Among 11 crystals of space group C2/m, I looked for one with a band gap of 1.397 eV within 0.080 eV, calculating the band gap with r2SCAN in GPAW for one candidate at a time.

The formation energy of every candidate is known from earlier calculations and is given in the following table.

```
candidate  formation energy (eV/atom)
YInN2                         -0.9475
CsCrCl3                       -1.8133
Si3C2                          0.3354
Ge3SnSe4                      -0.2019
ZrPtSn2S8                     -0.7816
Hf4Ti4C5                      -0.8566
ScAlIn2N4                     -0.7396
Hf4CdPt                       -0.4271
NbVO5                         -2.6137
Hf2Al2O7                      -3.2911
Pt2W3Si4                      -0.0055
```

The choice of candidates was guided by earlier results for crystals of space group C2/m, in which a higher formation energy was mostly accompanied by a smaller band gap. I began with ZrPtSn2S8 and found a band gap of 0.850 eV. With the result too low, I selected Hf4Ti4C5, which has a lower formation energy of -0.8566 eV/atom. It yielded 0.000 eV. The result for Hf4Ti4C5 moved away from the target, contrary to the rule of thumb, so the formation energy is evidently not all that matters. I continued the search nonetheless. Since the result is below the target, the next candidate was CsCrCl3, with a lower formation energy of -1.8133 eV/atom. This gave 0.838 eV. Drawing a straight line through the two most recent points, I expect the target at a formation energy of roughly -2.4515 eV/atom. I therefore calculated NbVO5, whose formation energy of -2.6137 eV/atom is the closest left, and obtained 1.354 eV. This agrees with 1.397 eV within the tolerance, so no further candidates needed to be examined.